For MgZn4O5 (R-3m), the biaxial strain in the (0001) plane is sought at which the volume per atom comes to 9.082 Å³ (within 0.009 Å³). Calculations with rigid-ion Morse in LAMMPS 22 Jul 2025 were used for this. It should be kept in mind that calculations are possible at -1.5, -1, -0.5 and 0 % and at no other settings.

Starting at 0 %, the result is 9.145 Å³. The value so far is too high. Since stretching a crystal usually gives it more volume, the next run uses -1 %, which gives 9.020 Å³. The linear estimate based on the last two points is about -0.50 %. Since -0.5 % is the nearest setting that can be used, it was run next and yields 9.083 Å³. With this, the tolerance is satisfied and the search was stopped.

The runs are summarized in the following table, in chronological order.

```
strain (%),volume per atom (Å³)
0,9.145
-1,9.020
-0.5,9.083
```